## Finding the pressure that gives TiTaCuRu (F-43m) a chosen lattice parameter a

At which pressure does the lattice parameter a of TiTaCuRu (F-43m) come to 6.18 Å? The tolerance is 0.01 Å. To answer this, I ran PBE calculations in Quantum ESPRESSO. Runs are possible only at the following settings: 0, 2, 4 and 6 GPa.

I started at 0 GPa. This gives 6.24 Å. So far the result is too high. Since pressure usually shortens the lattice parameters, the next setting should be 2 GPa. The run with 2 GPa gives 6.22 Å.

The last two runs define a straight line. This line reaches the target at roughly 6.0 GPa. The run at the nearest setting, 6 GPa, gives 6.18 Å. This is within the tolerance. The search is complete.